We look for the biaxial strain in its plane that brings the electron affinity of ZrHfSe2S2 (single layer) to 5.231 eV, with a tolerance of 0.005 eV. The calculations use PBE as implemented in VASP. Runs are only possible at the following settings: -1.5, -0.75, 0, +0.75 and +1.5 %.

A first calculation at 0 % yields 5.176 eV.
Since the result is too low and the direction is not yet known, a second run at -0.75 % is needed. It yields 5.203 eV.
A straight line through the last two runs reaches the target at about -1.53 %. The nearest available setting is -1.5 %, which gives 5.230 eV.
With the result inside the tolerance around the target of 5.231 eV, the search is complete.